# Finding the biaxial strain in the (0001) plane that gives WMoN2 (P-3m1) its target volume per atom

This memo tracks a search: for WMoN2 (P-3m1), what biaxial strain in the (0001) plane brings the volume per atom to 10.43 Å³ within 0.03 Å³? Each run uses PBEsol in SIESTA 5.4.2. We can run the calculations at 0, +1.2, +2.4 and +3.6 % and at no other settings.

The first run, at +2.4 %, gives 10.26 Å³. So far the result is too low. We know that stretching a crystal usually gives it more volume, so that points to +3.6 % as the next setting. It gives 10.43 Å³. The search ends here, since this is within the tolerance. Total: two runs.